Choosing the strain along [100] under uniaxial stress for a set minimum direct gap in LaBrCl2 (Pm)

At which strain along [100] under uniaxial stress does the minimum direct gap of LaBrCl2 (Pm) reach 3.715 eV, within 0.006 eV? Calculations with PBEsol in Quantum ESPRESSO answer this. The available settings are limited to -3, -1.5, 0, +1.5 and +3 %.

The search begins at 0 %, which gives 3.700 eV.

The result lies below the target. The direction is not yet known from a single run. A second run at +3 % gives 3.633 eV.

The value moved away from the target, so the direction was wrong. A run on the other side, at -1.5 %, gives 3.732 eV.

No setting meets the target. The target 3.715 eV falls between the results for -1.5 % and 0 %, which are neighbours. Both miss the tolerance. The nearer one is 0 %, at 3.700 eV. Linear interpolation gives about -0.7 %.